Searching crystals of space group P4/mmm for a wanted bulk modulus

Take 16 crystals of space group P4/mmm. We look for a bulk modulus of 36.17 GPa, with a tolerance of 7.00 GPa. We calculate one crystal after another with LDA in CP2K.

First, the known values. Earlier calculations give each candidate's volume per atom, as listed here.

\begin{tabular}{lr}
\hline
candidate & volume per atom (Å³) \\
\hline
ScAlN2 & 9.7 \\
YScAs2 & 21.3 \\
Zn2Sn2TeSe3 & 22.9 \\
Ge2TeSe & 23.3 \\
Cs2CdSnCl6 & 29.6 \\
ScInN2 & 11.7 \\
Ca3MgO4 & 12.4 \\
SeS & 18.8 \\
ScGaN2 & 10.2 \\
SnPbSe2 & 26.3 \\
GeSnS2 & 20.9 \\
NiCu2Hg & 12.8 \\
Al3Cu & 14.2 \\
ZnSnTeSe & 24.1 \\
Pb2TeS & 28.5 \\
LaSnPb2 & 27.5 \\
\hline
\end{tabular}

Among crystals of space group P4/mmm, earlier results link the two properties. A larger volume per atom mostly comes with a lower bulk modulus. That guides the next choice.

We start with ScGaN2. The result is 221.64 GPa.

Too high. We move to Cs2CdSnCl6, whose volume per atom is larger at 29.6 Å³. That gives 34.04 GPa.

This is close enough to 36.17 GPa. So this crystal is the one we wanted.